**Ta3CrMo2N6 (P3m1): setting the density by biaxial strain in the (0001) plane**

At which biaxial strain in the (0001) plane does Ta3CrMo2N6 (P3m1) reach a density of 12.03 g/cm³, to within 0.02 g/cm³? This is settled by PBEsol calculations run in Quantum ESPRESSO 7.5. Available settings for the runs: -0.5, 0, +0.5 and +1 %, and no others.

The search starts at 0 %, which gives 12.18 g/cm³. With the value too high and the fact that stretching a crystal usually lowers its density, +0.5 % is the next setting to run. It yields 12.09 g/cm³.

The target should fall at about +0.83 %, going by a straight line through the last two runs. +1 % is the nearest available choice and gives 11.99 g/cm³. Between the neighbouring settings +0.5 % and +1 % the result passes 12.03 g/cm³, but neither run lands within tolerance. Best available is +1 % (11.99 g/cm³). Interpolating linearly gives about +0.80 %.

For reference, here are the runs above in the sequence they were carried out.

```json
[
  {"strain (%)": 0, "density (g/cm³)": 12.18},
  {"strain (%)": 0.5, "density (g/cm³)": 12.09},
  {"strain (%)": 1, "density (g/cm³)": 11.99}
]
```